For AuSn (NiAs type), the biaxial strain in the (11-20) plane is varied until the volume per atom is within 0.02 Å³ of 22.79 Å³. The runs use PBEsol in the unnamed code. No runs can be made at settings other than 0, +1, +2 and +3 %.

Starting at 0 %, the result is 22.55 Å³. The next run uses +1 % and gives 22.66 Å³. It was chosen because the value so far is too low and stretching a crystal usually gives it more volume.

From a straight line through the two latest points, the target lies at about +2.2 %. At +2 %, the nearest setting, the result is 22.80 Å³. This run is within the tolerance. No further settings are tried.